For Ru2SiGe (P2_1), I searched for the strain along [010] under uniaxial stress that gives a transverse strain of -0.41 % within 0.05 %, using calculations with PBE in GPAW. Only -1.6, -0.8, +0.8 and +1.6 % could be used as settings in my runs.

At -1.6 %, where I began, the value came out as 0.59 %. The value so far was too high. Since a crystal that is stretched in one direction usually shrinks across it, I moved to +0.8 %, which gave -0.29 %. Since the change was in the right direction but too small, I continued to +1.6 % and got -0.56 %. My search ended without a suitable setting. The target of -0.41 % falls between the results of +0.8 % and +1.6 %, and since these are neighbours, there is nothing in between to try. The closest result is -0.29 %, for +0.8 %. Interpolating linearly, I would expect the target at about +1.16 %.

For reference, the table gives each of these runs in the sequence I ran them.

```
strain (%)	transverse strain (%)
-1.6	0.59
0.8	-0.29
1.6	-0.56
```